## Finding a target effective hole mass among crystals that contain cadmium

Target: an effective hole mass of 0.375 mₑ, tolerance 0.020 mₑ, among 10 crystals that contain cadmium. The calculations use LDA in GPAW 26.7.0 and treat one candidate at a time.

The band gap of each candidate is known from earlier calculations and appears below.

```
candidate     structure  band gap (eV)
AlCdPS              R3m            1.8
Zn2Cd2SeS3         Pmm2            1.0
BeCd2Te2S         I-4m2            0.9
ZnCdSeS             R3m            1.1
Mg4CdO5            Immm            2.4
AlInCdSe4           I-4            1.3
SrCaCd4P4          C2/m            0.8
AlCdS2Cl           P2/m            1.3
Zn5CdTeSe3S2         Cm            0.6
MgCdSeS             R3m            1.6
```

Earlier results on crystals that contain cadmium guide the selection. Where the band gap is larger, the effective hole mass is mostly larger as well.

For AlInCdSe4, the first candidate, the calculation gives 0.289 mₑ.

That is too low, so the next candidate has a larger band gap: MgCdSeS, at 1.6 eV. It gives 0.377 mₑ.

This crystal is the one the search looks for, and the search ends after two runs.